Calculations with SevenNet-l3i5 in SevenNet are made one candidate at a time to find which of 8 crystals that contain tin has a bulk modulus of 156 GPa, within 5 GPa. The table lists the volume per atom of the candidates, as obtained in earlier calculations.

```
candidate           volume per atom (Å³)
Si2Ge3Sn (Imm2)                    24.01
TiSi2SnO8 (I-4m2)                  10.46
Fe3SnPb (R-3m)                     17.04
Sr2RuSnO6 (P4/mmm)                 13.33
Ni5CuSn6 (P-3m1)                   17.56
Si6GeSnO16 (Fmmm)                   8.79
Ni3Sn (Cu3Au type)                 12.93
Zr2SnPbO6 (P4/mmm)                 14.85
```

In earlier results for crystals that contain tin, the bulk modulus is mostly lower when the volume per atom is larger. This relation is used to select the next candidate.

1. The search starts with Fe3SnPb, which gives 90 GPa.
2. Since the value falls short of the target, a crystal with a smaller volume per atom is chosen next. This is Ni3Sn, at 12.93 Å³, which gives 163 GPa.
3. Drawing a straight line through the two latest results gives a volume per atom of roughly 13.32 Å³. Among the candidates left, Sr2RuSnO6 (13.33 Å³) is closest and gives 153 GPa.

This crystal therefore meets the criterion, and the search stops after three runs.